Targeting a given maximum zone-centre phonon frequency without LO shift within crystals of three elements

Calculations with PET-OMat-S in UPET 0.3.1 were performed for one candidate at a time, to identify which of 9 crystals of three elements has a maximum zone-centre phonon frequency without LO shift of 292 cm⁻¹ within 9 cm⁻¹. The candidates and their bulk moduli, as obtained in earlier calculations, are as follows.

| candidate | structure | bulk modulus (GPa) |
|---|---|---|
| Hg5Te3Se2 | Imm2 | 37 |
| DyFePd4 | P-6m2 | 129 |
| Co2NiCu | R-3m | 186 |
| Ta2SiGe | Pmc2_1 | 186 |
| Si4Ge5Pb | R3m | 60 |
| ThAl8Pd4 | I4/mmm | 121 |
| Cd6HgTe7 | R3m | 34 |
| Nb5WSi4 | P4/mmm | 175 |
| Ac2ZnPb | Heusler | 36 |

Within crystals of three elements, earlier results link a higher bulk modulus to a higher maximum zone-centre phonon frequency without LO shift in most cases. The candidates were chosen on this basis. First, Ta2SiGe was calculated. The result is 372 cm⁻¹. Too high. Moving to a lower bulk modulus, the next candidate is DyFePd4 (129 GPa), which yields 271 cm⁻¹. To raise the result, a candidate with a higher bulk modulus was selected: Nb5WSi4, with 175 GPa. It gives 288 cm⁻¹. Nb5WSi4 yields 288 cm⁻¹ and thus reaches the target of 292 cm⁻¹ after three runs.